**Screening aluminium vacancies by defect formation energy**

The defect formation energy should be 10.835 eV, within 0.400 eV. Candidates: 15 aluminium vacancies, calculated in turn with MACE-MPA-0 in MACE.

Known outward shifts of the neighbours of the candidates, from earlier calculations:

| candidate | crystal structure | defect | mean outward shift of neighbours (Å) |
|---|---|---|---|
| ScAl3O6 | R3 | Al vacancy (site 2 of 3), cell of 39 atoms | 0.1 |
| AlSb | wurtzite | Al vacancy, −0.75% biaxial strain in the (0001) plane, cell of 35 atoms | −0.3 |
| Al4SbAs3 | Cm | Al vacancy (site 2 of 4), +1.2% biaxial strain in the (10-10) plane, cell of 31 atoms | −0.2 |
| Al10WMo | P312 | Al vacancy (site 1 of 5), cell of 35 atoms | 0.0 |
| Al2SiO5 | P-1 | Al vacancy (site 4 of 4), cell of 31 atoms | 0.2 |
| Zr2AlN | P6_3/mmc | Al vacancy, cell of 31 atoms | 0.0 |
| SrAl4 | I4/mmm | Al vacancy (5-fold site), cell of 24 atoms | −0.2 |
| ScAl2N3 | Immm | Al vacancy, cell of 29 atoms | 0.2 |
| Al4Sb3As | Cm | Al vacancy (site 4 of 4), cell of 31 atoms | −0.3 |
| Zn2Al3InO8 | Cm | Al vacancy (site 2 of 3), cell of 27 atoms | 0.3 |
| TiAl4Cu | Cmmm | Al vacancy (site 3 of 5), cell of 23 atoms | 0.0 |
| AlInSbAs | P222_1 | Al vacancy, cell of 31 atoms | −0.2 |
| Al2GaSb2As | Cm | Al vacancy (site 1 of 4), cell of 23 atoms | −0.3 |
| Al3Sb2As | Imm2 | Al vacancy (next to 1 As and 3 Sb), cell of 29 atoms | −0.3 |
| Al3GaP4 | P-43m | Al vacancy, cell of 31 atoms | −0.1 |

Earlier results for aluminium vacancies show that those with a larger outward shift of the neighbours mostly have a higher defect formation energy. This guides the choice of the next candidate.

Run 1, the Al vacancy in SrAl4: 0.652 eV. Too low. The Al vacancy in Al2SiO5, whose outward shift of the neighbours is 0.2 Å, is larger in outward shift of the neighbours and gives 12.092 eV. The result is too high. Moving to a smaller outward shift of the neighbours, the Al vacancy in ScAl3O6 at 0.1 Å gives 10.978 eV. The result is close enough to 10.835 eV, and the search ends with this crystal.